This section searches for the strain along [010] under uniaxial stress at which Ta2Nb4AsP5 (Cm) has a volume per atom of 16.11 Å³, within 0.01 Å³. The runs use PET-MAD-S 1.6 in UPET. Results are available for -2, -1, 0, +1 and +2 %, and nowhere in between.

The first run, at 0 %, gives 16.16 Å³. The value so far is too high. Since stretching a crystal usually gives it more volume, the next run uses -1 %, which gives 16.10 Å³. That result is close enough to 16.11 Å³, and the search stops after two runs. For exactly 16.11 Å³, interpolation between the runs gives a setting of about -0.83 %.